### Which of the crystals of space group P6_3/mmc reaches the wanted bulk modulus?

Among 11 crystals of space group P6_3/mmc, we look for a bulk modulus of 146.0 GPa, within 7.0 GPa. One candidate at a time, PET-OMat-S calculations in UPET 0.3.1 give the bulk modulus. For each candidate, we already know the volume per atom from previous calculations. The table collects these values.

| candidate | volume per atom (Å³) |
|---|---|
| Ta2GaFe3 | 13.577 |
| GdCrGe3 | 18.502 |
| MgSc2N | 17.903 |
| Nb2CrCo3 | 12.948 |
| Ni2Sn | 13.988 |
| Ir5B4 | 11.310 |
| AlAuS2 | 19.893 |
| Li3As | 16.075 |
| Ti3TaC2 | 13.037 |
| TiAlAg | 16.764 |
| RbBiTe2 | 39.970 |

We choose candidates using a trend from earlier results for crystals of space group P6_3/mmc: where the volume per atom is larger, the bulk modulus is mostly lower.

1. We begin with Ta2GaFe3 and obtain a bulk modulus of 192.8 GPa.
2. Since the value is too high, we try MgSc2N, which has a larger volume per atom (17.903 Å³). It gives 74.0 GPa.
3. From the last two points, a straight line gave about 15.281 Å³ for the volume per atom at the target. Li3As, with 16.075 Å³, was nearest among those left and gave 34.9 GPa.
4. The result for Li3As moves away from the target, against the rule of thumb, so the volume per atom does not decide everything. Since the value is too low, we try Ni2Sn, which has a smaller volume per atom (13.988 Å³). It gives 150.4 GPa.

This crystal matches the target of 146.0 GPa, and the search ends.